Target: a band gap of 0.37 eV, within 0.05 eV, among 9 crystals of space group Pmn2_1. Method: LAK in VASP, one candidate per run. The structures used here had been relaxed beforehand with a different method, r2SCAN.

The table gives the known mean atomic mass of all candidates.

| candidate | mean atomic mass (u) |
|---|---|
| GaHO2 | 25.7 |
| VWO5 | 45.0 |
| GaInAs2 | 83.6 |
| HfTi3Si4 | 54.3 |
| Pd2GeSn | 101.0 |
| ZrHfSi2 | 81.5 |
| TiWO5 | 44.5 |
| InAgSe2 | 95.2 |
| GaInSb2 | 107.0 |

Earlier results for crystals of space group Pmn2_1 show that those with a higher mean atomic mass mostly have a smaller band gap. This guides the choice of the next candidate. ZrHfSi2 is calculated first, and its band gap is 0.00 eV. The result lies below the target, which points to a lower mean atomic mass. The next candidate is HfTi3Si4, with 54.3 u, and it gives 0.00 eV. The value is too low. We move to a lower mean atomic mass and take VWO5 (45.0 u), which gives 0.35 eV. The result matches the target of 0.37 eV within the tolerance, and this crystal is the one sought. The search ends after three runs.